The minimum direct gap of 8 crystals that contain hydrogen is computed candidate by candidate at the revPBE level in SIESTA until a value of 1.2 eV within 0.1 eV is obtained. Structural relaxation was performed separately, using PBEsol, before the properties were computed.

The candidates are listed below together with their known mean atomic masses.

| candidate | structure | mean atomic mass (u) |
|---|---|---|
| CuAgB2H8 | P3m1 | 16.76 |
| KLaZnH6 | P3m1 | 27.72 |
| KLuZnH6 | P3m1 | 31.72 |
| KAgB2H8 | P3m1 | 14.72 |
| TaNbH2O6 | R3 | 37.19 |
| NaAgB2H8 | P3m1 | 13.38 |
| InHO2 | Pmn2_1 | 36.96 |
| Cs2Pb2H3Br3 | Pmm2 | 92.30 |

Earlier results for crystals that contain hydrogen show that a higher mean atomic mass mostly goes with a smaller minimum direct gap, and this trend is used to guide the choice of candidates.

TaNbH2O6 is calculated first and gives 2.8 eV.

The result lies above the target, and the next candidate is therefore Cs2Pb2H3Br3, whose mean atomic mass is higher at 92.30 u. A value of 1.2 eV is obtained.

The target of 1.2 eV is thus met by this crystal, and no further candidates were examined.